The task is to find the share of La replaced by Y at which La2O3 (P-3m1) has a band gap of 5.28 eV, within 0.02 eV. Calculations with HSE06 in the unnamed code provide the answer. Only the settings 0, 25, 50, 75 and 100 % are available for runs.

A first calculation at 50 % gives 5.48 eV.

The value is above the target. A single run gives no direction, so you try 100 % next and get 5.75 eV.

The direction was wrong. A run at 0 %, on the opposite side, gives 5.28 eV.

That meets the target within the tolerance. The search ends here, after three runs.

All runs from the steps above appear in the next table, in the order in which they were made.

| share replaced (%) | band gap (eV) |
|---|---|
| 50 | 5.48 |
| 100 | 5.75 |
| 0 | 5.28 |